Locating a required estimated Vickers hardness among crystals that contain silicon

Among 10 crystals that contain silicon, a crystal with an estimated Vickers hardness of 11.6 GPa, within 0.5 GPa, is sought. Candidates are calculated one after another with PET-MAD-S 1.6, using UPET 0.3.1.

The table below lists the bulk modulus of each candidate, as obtained in earlier calculations.

| candidate | bulk modulus (GPa) |
|---|---|
| Si4GeC (Imm2) | 110.8 |
| SiSn7 (P-43m) | 42.4 |
| SiGe (P-6m2) | 76.7 |
| SiSn2N4 (P2_1/m) | 157.5 |
| Si7C (I-42m) | 107.3 |
| Si4GeC5 (I-4m2) | 201.3 |
| BSi2As (I-42d) | 106.6 |
| Si3Ge2SnC2 (Cm) | 105.5 |
| Si2GeSnC2 (P3m1) | 124.1 |
| Si3Ge3N8 (C2) | 242.4 |

Earlier results for crystals that contain silicon show that those with a higher bulk modulus mostly have a higher estimated Vickers hardness. This guides the choice of candidates.

The first candidate is Si3Ge2SnC2, with a calculated estimated Vickers hardness of 9.9 GPa. The result lies below the target. Moving to a higher bulk modulus, the next candidate is Si2GeSnC2 (124.1 GPa), which gives 11.7 GPa. The result matches the target of 11.6 GPa within the tolerance, so this crystal is the one sought, found after two runs.